The task is to find the biaxial strain in the (0001) plane at which HfMoCN (P3m1) has a volume per atom of 10.88 Å³, within 0.02 Å³. The runs use PBEsol in GPAW. Runs can be made only at -3.6, -2.4, -1.2 and 0 %. Settings in between cannot be run.

At -3.6 %, the first run gives 10.71 Å³. Because stretching a crystal usually gives it more volume and the current value is too low, the next setting to try is -2.4 %. This yields 10.88 Å³. The result is close enough to the target 10.88 Å³. No further run is needed.